## Which of the crystals that contain yttrium has the target effective hole mass?

This search covers 14 crystals that contain yttrium. The goal is an effective hole mass of 1.795 mₑ within 0.070 mₑ, and we calculate candidates one at a time using mBJ in VASP 6.6.1. All calculations start from structures relaxed with PBE.

Earlier calculations give the minimum direct gap of each candidate, listed below.

\begin{tabular}{lrr}
\hline
candidate & structure & minimum direct gap (eV) \\
\hline
YGa2BN4 & Pm & 3.09 \\
YIn2N3 & Immm & 1.49 \\
YSc2GaN4 & P4/mmm & 1.26 \\
Y2ScInN4 & R3m & 2.34 \\
YAlN2 & P3m1 & 3.56 \\
YVSi2O8 & I-4m2 & 1.48 \\
YNbSi2O8 & I-4 & 3.41 \\
YAlN2 & R-3m & 2.95 \\
YInN2 & R-3m & 2.77 \\
YGa2N3 & Immm & 1.97 \\
YAl2InN4 & Pm & 2.64 \\
YSc2Al2N5 & C2/m & 2.43 \\
YAlGa2N4 & Pm & 3.00 \\
LaYSc2O6 & P-3m1 & 4.53 \\
\hline
\end{tabular}

In earlier results for crystals that contain yttrium, the ones whose minimum direct gap is larger mostly have an effective hole mass that is larger, so the minimum direct gap is a useful guide here. The first candidate is Y2ScInN4, and its effective hole mass comes out as 0.520 mₑ. Below the target. YAlN2 (P3m1) has a larger minimum direct gap, 3.56 eV, and gives 2.314 mₑ. A linear estimate based on the last two results gives a minimum direct gap of roughly 3.21 eV. Among those left, YGa2BN4 is closest at 3.09 eV. Its result is 1.237 mₑ. Drawing a straight line through the last two points, the target should sit at a minimum direct gap near 3.33 eV. The closest remaining candidate is YNbSi2O8 at 3.41 eV, which gives 1.843 mₑ. This is the crystal we were looking for, so the search stops here.